Calculations with LDA in Quantum ESPRESSO determine the pressure at which NbMo (Cmmm) has a density of 9.82 g/cm³, to within 0.03 g/cm³. The available settings are limited to 0, 4, 8 and 16 GPa.

The first run, at 4 GPa, gives 9.99 g/cm³. The result so far is too high, and pressure raises the density. This points to 0 GPa, which gives 9.83 g/cm³. The target is 9.82 g/cm³, and this result is within tolerance. The search ends after two runs.